## Search among crystals that contain nitrogen for a target mean nearest-neighbour distance

Calculations with rev-vdW-DF2 in VASP were made, one candidate at a time, to find which of 14 crystals that contain nitrogen had a mean nearest-neighbour distance of 1.92 Å within 0.04 Å.

Known values of the mean atomic mass for the candidates were as follows:

```
candidate,structure,mean atomic mass (u)
CuGeH12N2O6,P-1,12.38
GaB3N4,C2/m,19.77
Ga2BSbN2,P3m1,50.01
CuAgSi4N6,P-6m2,30.65
Ga4SbN3,P3m1,55.33
ScBN2,Aem2,20.95
HgSnPN,P-6m2,91.07
AgCSN,P2_1/m,41.49
MoN,I4/mmm,54.98
RuSnN2,R3m,61.95
MoSiBr4N2,Amm2,58.96
B2SbN3,Amm2,30.90
Ga3Sb2N,Immm,77.78
InN,wurtzite,64.41
```

Among crystals that contain nitrogen, earlier results had shown that the mean nearest-neighbour distance was mostly larger where the mean atomic mass was higher. The candidates were picked with this in mind.

1. The calculation for Ga4SbN3, taken first, gave 2.06 Å.
2. This was too high, so a crystal with a lower mean atomic mass came next: Ga2BSbN2, whose mean atomic mass was 50.01 u. It gave 1.94 Å.

That result was within the tolerance, and the search among the crystals ended with this one.